The question was which of these 14 crystals that contain sodium has a formation energy of -2.007 eV/atom, give or take 0.080 eV/atom. I ran the candidates one by one with PBEsol in the unnamed code.

From earlier calculations, the candidates have the following mean nearest-neighbour distances.

```json
[
  {"candidate": "KNaNiF4", "structure": "I4mm", "mean nearest-neighbour distance (Å)": 2.102},
  {"candidate": "Na4AuPd3Pb4", "structure": "C222", "mean nearest-neighbour distance (Å)": 2.879},
  {"candidate": "Na2F3", "structure": "R-3c", "mean nearest-neighbour distance (Å)": 2.254},
  {"candidate": "NaNbO3", "structure": "C2/c", "mean nearest-neighbour distance (Å)": 1.998},
  {"candidate": "KNaLi6Pb2O8", "structure": "P1", "mean nearest-neighbour distance (Å)": 2.018},
  {"candidate": "BaNaTi2O6", "structure": "P4/mmm", "mean nearest-neighbour distance (Å)": 2.120},
  {"candidate": "Na3Ag2Cl5", "structure": "Immm", "mean nearest-neighbour distance (Å)": 2.749},
  {"candidate": "KNaMnCl6", "structure": "P312", "mean nearest-neighbour distance (Å)": 2.412},
  {"candidate": "NaAsSe2", "structure": "R-3m", "mean nearest-neighbour distance (Å)": 2.768},
  {"candidate": "Na4AgBr2F3", "structure": "Immm", "mean nearest-neighbour distance (Å)": 2.453},
  {"candidate": "Na3ClF2", "structure": "C2/c", "mean nearest-neighbour distance (Å)": 2.334},
  {"candidate": "NaLiCu2S2", "structure": "Immm", "mean nearest-neighbour distance (Å)": 2.269},
  {"candidate": "Na2AlGaS4", "structure": "I-4", "mean nearest-neighbour distance (Å)": 2.387},
  {"candidate": "Na2TaNbO6", "structure": "P4/mmm", "mean nearest-neighbour distance (Å)": 2.133}
]
```

I chose by mean nearest-neighbour distance. In earlier results for crystals that contain sodium, crystals with a larger mean nearest-neighbour distance mostly have a higher formation energy. I started with BaNaTi2O6, which gave -2.749 eV/atom. That is too low, so I picked a crystal with a larger mean nearest-neighbour distance: Na2AlGaS4, at 2.387 Å. It gave -1.098 eV/atom. A straight line through the last two results puts the target at a mean nearest-neighbour distance of about 2.240 Å. Of those left, Na2F3 comes nearest, at 2.254 Å. It gave -1.998 eV/atom. This one fits, so I stopped here.